Screening of crystals of three elements by maximum zone-centre phonon frequency without LO shift

One candidate at a time, PET-MAD-S 1.6 calculations in UPET are used to find which of 10 crystals of three elements reaches a maximum zone-centre phonon frequency without LO shift of 301 cm⁻¹, to within 20 cm⁻¹.

Values of mean nearest-neighbour distance for the candidates are known from earlier calculations and are given in the following table.

<table>
<tr><th>candidate</th><th>structure</th><th>mean nearest-neighbour distance (Å)</th></tr>
<tr><td>SrZn2P2</td><td>P-3m1</td><td>2.575</td></tr>
<tr><td>GeSn2N4</td><td>Pm</td><td>1.938</td></tr>
<tr><td>MgSn2Sb2</td><td>R-3m</td><td>2.970</td></tr>
<tr><td>Ga2Au2C3</td><td>R3m</td><td>2.015</td></tr>
<tr><td>TaNb2C3</td><td>P-3m1</td><td>2.236</td></tr>
<tr><td>LiSbTe2</td><td>P-3m1</td><td>3.029</td></tr>
<tr><td>Sc2Nb2Al3</td><td>P6/mmm</td><td>2.725</td></tr>
<tr><td>CuAg2Br3</td><td>P-3m1</td><td>2.783</td></tr>
<tr><td>GaInBi2</td><td>R-3m</td><td>3.012</td></tr>
<tr><td>NaAsF4</td><td>R-3m</td><td>2.158</td></tr>
</table>

Earlier results for crystals of three elements show that those with a larger mean nearest-neighbour distance mostly have a lower maximum zone-centre phonon frequency without LO shift. This trend, which holds for crystals of three elements, was used to guide the choice.

1. Starting with GeSn2N4, a maximum zone-centre phonon frequency without LO shift of 843 cm⁻¹ is obtained.
2. The value exceeds the target. A larger mean nearest-neighbour distance is chosen, that of MgSn2Sb2 (2.970 Å), giving 169 cm⁻¹.
3. From a straight line through the latest two points, a mean nearest-neighbour distance of about 2.768 Å is expected. CuAg2Br3 (2.783 Å) is calculated next: 148 cm⁻¹.
4. CuAg2Br3 does not follow the rule of thumb: its result moved away from the target. Factors besides the mean nearest-neighbour distance matter. Search continued. To raise the value, SrZn2P2 is calculated (mean nearest-neighbour distance 2.575 Å, smaller): 299 cm⁻¹.

SrZn2P2 meets the target with 299 cm⁻¹, after four runs.